### The band gap of crystals of space group C2 and the search for a wanted value

Which of 10 crystals of space group C2 has a band gap of 1.390 eV, within 0.200 eV? To answer this, PBEsol calculations are run in VASP 6.6.1 on one candidate after another. The following table collects the mean nearest-neighbour distance of every candidate, taken from earlier calculations.

| candidate | mean nearest-neighbour distance (Å) |
|---|---|
| Li4YTaO6 | 2.04 |
| In9Pb | 3.15 |
| MgZn5Al4N8 | 1.92 |
| VInAs | 2.57 |
| ZrHf2TiNb2N6 | 2.17 |
| AgAuSn3 | 2.76 |
| Hf2Si3PbN8 | 1.81 |
| HfSi4GeO12 | 1.65 |
| BaCa3Pd2O6 | 2.11 |
| Ba4Si5Ge3 | 2.69 |

For crystals of space group C2, it is known from earlier results that the mean nearest-neighbour distance and the band gap mostly move in opposite directions: those with a larger mean nearest-neighbour distance tend to have a smaller band gap. This served as a guide in choosing. Starting with AgAuSn3, the calculated band gap is 0.000 eV. As this is below the target, the next candidate is VInAs, whose mean nearest-neighbour distance of 2.57 Å is smaller. Its calculation yields 0.000 eV. This is too low, so a crystal with a smaller mean nearest-neighbour distance is tried next: ZrHf2TiNb2N6, whose mean nearest-neighbour distance is 2.17 Å. It gives 0.000 eV. With the result too low, Hf2Si3PbN8 is chosen next for its smaller mean nearest-neighbour distance of 1.81 Å. It gives 1.379 eV. This value meets the target within the tolerance, so this crystal is the one being looked for.